Task: search 10 crystals that contain tellurium for a Young's modulus of 243 GPa within 8 GPa, running SevenNet-l3i5 in SevenNet 0.13.0 for one candidate at a time.

Below, mean nearest-neighbour distance for each candidate, taken from earlier calculations.

| candidate | structure | mean nearest-neighbour distance (Å) |
|---|---|---|
| Li2SnTeO6 | R3 | 1.9746 |
| MoTeO6 | P4mm | 1.8801 |
| Zn5Te2Se2S | R3m | 2.4928 |
| WTeO6 | P4mm | 1.9062 |
| Zn3Te2S | I-4m2 | 2.5444 |
| TiTeO4 | Cmmm | 2.0214 |
| Ca5Te4O | I4/mmm | 2.8076 |
| Zn4Te3S | Pmm2 | 2.5284 |
| Nb4BPTe2 | P-3m1 | 2.5183 |
| Zn3TeO6 | R3 | 1.9880 |

For crystals that contain tellurium, earlier results show that those with a larger mean nearest-neighbour distance mostly have a lower Young's modulus, so the choice follows mean nearest-neighbour distance.

Calculating Nb4BPTe2 first yields a Young's modulus of 99 GPa. Since the value is too low, Li2SnTeO6 follows, its mean nearest-neighbour distance being smaller at 1.9746 Å. It yields 195 GPa. To bring the value up, we choose a smaller mean nearest-neighbour distance. MoTeO6 has 1.8801 Å and gives 244 GPa. This is the one looked for. It agrees with 243 GPa within the tolerance.